Using r2SCAN+D4 in VASP, we calculate the effective hole mass of 10 crystals that contain mercury one by one until we find an effective hole mass of 0.441 mₑ within 0.009 mₑ. Each crystal structure was first relaxed with r2SCAN, and the calculations started from these geometries. From earlier calculations we have the following values of band gap for the candidates.

| candidate | structure | band gap (eV) |
|---|---|---|
| SrHgO2 | Pnma | 0.795 |
| Mg5Cd6HgTe6S6 | P31m | 0.875 |
| ZnCd9Hg2S12 | Cm | 1.274 |
| Cd3HgS4 | Cm | 1.058 |
| MgCd2HgS4 | I-42m | 1.610 |
| Be7HgTe8 | Pm | 1.389 |
| MgHg4S5 | I-4 | 0.565 |
| MgCd2HgTe2S2 | Cm | 0.479 |
| Mg7HgTe8 | Pm | 1.738 |
| Zn2Cd9HgS12 | Cm | 1.497 |

For crystals that contain mercury, earlier results suggest a simple rule: a larger band gap usually means a larger effective hole mass. We let this rule steer the search.

For Cd3HgS4, the first crystal we calculate, the effective hole mass is 0.315 mₑ.

As the value falls short of the target, the next candidate is chosen with a larger band gap. This is Be7HgTe8 (1.389 eV), which yields 0.341 mₑ.

The result is below target, so Mg7HgTe8, with a larger band gap of 1.738 eV, is next. It gives 0.440 mₑ.

The calculation for Mg7HgTe8 gives 0.440 mₑ, which meets the target of 0.441 mₑ, after three runs.